# Finding the biaxial strain in the (11-20) plane that gives NbN (NiAs type) a chosen density

At which biaxial strain in the (11-20) plane does the density of NbN (NiAs type) come to 8.280 g/cm³, within 0.009 g/cm³? The following runs with r2SCAN in VASP 6.6.1 settle this. Calculations are available only at the following settings: -0.5, 0, +0.5 and +1 %.

We start at 0 % and obtain 8.332 g/cm³.

So far the result is too high, and stretching a crystal usually lowers its density. The search therefore moves to +0.5 %, on the side that corrects this, and obtains 8.275 g/cm³.

This meets the target within the tolerance, and the search is complete after two runs.